The aim is to find which of 8 crystals of space group P6_3/mmc has a volume per atom of 9.46 Å³, within 1.00 Å³, calculating one candidate at a time with HSE06 in the unnamed code.

The mean atomic mass is already known for each candidate and is listed below.

```
candidate,mean atomic mass (u)
MoS2,53
SrTe,108
MgO,20
BN,12
Si,28
C,12
BaTe,132
NaH,12
```

The choice of candidates draws on earlier results for crystals of space group P6_3/mmc, in which those with a higher mean atomic mass mostly show a larger volume per atom.

A first calculation on BaTe yields 54.08 Å³. Since the result is above the target, BN is chosen next for its lower mean atomic mass of 12 u. Its result is 8.97 Å³. That matches 9.46 Å³ closely enough, so the search stops after two runs.